At which strain along [100] under uniaxial stress does the volume per atom of YAl2Ga4InN8 (Pm) come to 12.480 Å³, within 0.010 Å³? This is determined here with PBEsol calculations carried out in VASP 6.6.1. It should be kept in mind that the runs are restricted to the settings -2.4, -1.2, 0, +1.2 and +2.4 %.

The search begins at 0 %, where the result is 12.359 Å³.

So far the value is too low. Since stretching a crystal usually gives it more volume, the next setting should lie on the side that corrects this, and +1.2 % was chosen. It gave 12.420 Å³.

A linear estimate from the last two points puts the target at roughly +2.4 %. The next run is therefore made at +2.4 %, the nearest available setting, and gives 12.482 Å³.

The value now agrees with the target of 12.480 Å³ within the tolerance, and the search is complete after three runs.

The table below lists all of the runs described above, in the order in which they were carried out.

| strain (%) | volume per atom (Å³) |
|---|---|
| 0 | 12.359 |
| 1.2 | 12.420 |
| 2.4 | 12.482 |